I looked for the biaxial strain in the (001) plane that brings the density of Al3GaIn2N6 (Cm) to 5.409 g/cm³, within 0.010 g/cm³, using PBE in VASP 6.6.1. For reference, the setup only allows runs at -3.6, -2.4, -1.2 and 0 %.

The first run, at 0 %, gives 5.159 g/cm³. As the value is too low and stretching a crystal usually lowers its density, the search shifts to −2.4 %. That run gave 5.317 g/cm³.

Going by a straight line through the previous two points, the target should be near −3.8 %. At −3.6 %, the nearest setting on offer, the result is 5.402 g/cm³. This one is inside the tolerance, which ends the search.